I was looking for one among 9 crystals with the rutile structure with a volume per atom of 19.0 Å³, to within 0.6 Å³. Each candidate was calculated in turn in VASP 6.6.1 using PBE. Here is the mean atomic mass for each candidate, which was known beforehand.

| candidate | mean atomic mass (u) |
|---|---|
| Ga2H | 47 |
| CdSi2 | 56 |
| Tl2Re | 198 |
| WS2 | 83 |
| IrF2 | 77 |
| CsTl2 | 181 |
| PtS2 | 86 |
| Ni2N | 44 |
| Si2C | 23 |

Earlier results for crystals with the rutile structure showed that those with a higher mean atomic mass mostly had a larger volume per atom, so I used that to guide the choice.

I started with Ni2N, which gave 9.8 Å³. The result was below the target, so the next candidate needed a higher mean atomic mass. I chose IrF2 (77 u), which gave 13.6 Å³. That was too low, so I took a crystal with a higher mean atomic mass next: PtS2, with a mean atomic mass of 86 u. It gave 18.9 Å³. That matched the target of 19.0 Å³ within the tolerance, which made this crystal the answer.